## Setting the strain normal to the plane of YHg (CsCl type) by varying the biaxial strain in the (001) plane

At which biaxial strain in the (001) plane does the strain normal to the plane of YHg (CsCl type) reach -1.213 %, within 0.200 %? Calculations with PET-OMat-S in UPET answer this. Runs can only be done at -2, -1, +1 and +2 %. Nothing in between is available.

Starting at +2 %, the calculation returns -2.115 %. So far the result is too low. It is known that a crystal that is stretched in a plane usually gets thinner across it. This points to -1 % as the next setting, and it gives 1.242 %.

A straight line through the last two runs reaches the target at about +1.2 %. The nearest available setting is +1 %, which gives -1.080 %. This meets the tolerance, which ends the search after three runs.